### Finding the shear strain between [1-100] and [11-20] that gives AlGa3Sb4 (P3m1) the wanted minimum direct gap

The goal is a minimum direct gap of 0.820 eV for AlGa3Sb4 (P3m1), with a tolerance of 0.005 eV, and the setting we vary is the shear strain between [1-100] and [11-20]. Each run is an HSE06 calculation in VASP. The structures weren't relaxed again. They had been relaxed with r2SCAN before. We can only run the calculation at a fixed set of settings, namely 0, +0.75, +1.5 and +2.25 %.

Starting at 0 %, the result is 0.831 eV. So the opening run was at the edge of the range, and it gave too high a value. There is no room to go further out, which means every remaining candidate is on one side. We take +1.5 % next and get 0.778 eV. The target lies between the results at 0 % and +1.5 %, so we try +0.75 %, which sits between them. It gives 0.805 eV. Here we run out of settings. The target, 0.820 eV, falls between the results for 0 % and +0.75 %, which sit next to each other in the list, yet both miss the tolerance. The nearest is 0 % with 0.831 eV, and a linear estimate between them puts the target at roughly +0.32 %.

To keep track, the table below lists every run so far in the order it was carried out.

| strain (%) | minimum direct gap (eV) |
|---|---|
| 0 | 0.831 |
| 1.5 | 0.778 |
| 0.75 | 0.805 |